The question was which biaxial strain in the (100) plane brings the mean nearest-neighbour distance of CsNbWO6 (Imma) to 2.094 Å, give or take 0.002 Å. I answered it with r2SCAN runs in the unnamed plane-wave code. The calculations can only be done at 0, +1.5, +3 and +4.5 %, so those are the values to pick from.

The starting point was 0 %, which gave 2.063 Å.

The value so far is too low. We know that stretching a crystal usually moves its atoms apart. So I tried +1.5 % next. It gives 2.080 Å.

A linear estimate from the last two runs puts the target near +2.7 %. I used +3 %, the closest setting available. The result was 2.093 Å.

So +3 % does it, with 2.093 Å. In total I needed three runs.